### Biaxial strain in the (001) plane required for a target band gap in Mg2GeO4 (spinel)

Calculations with PBEsol in VASP were used to find the biaxial strain in the (001) plane at which the band gap of Mg2GeO4 (spinel) came to 3.02 eV, to within 0.01 eV. Runs were available for 0, +0.75, +1.5 and +2.25 %, and only for these.

The run at 0 % came first and yielded 3.23 eV. With the first run at the end of the range and its value too high, only one direction was left to search. The run at +0.75 % followed and returned 3.16 eV. The straight line through the last two points crossed the target at about +2.25 %. At +2.25 %, the nearest setting, the result was 3.02 eV. The result lay within the tolerance of the target, so no further runs were made.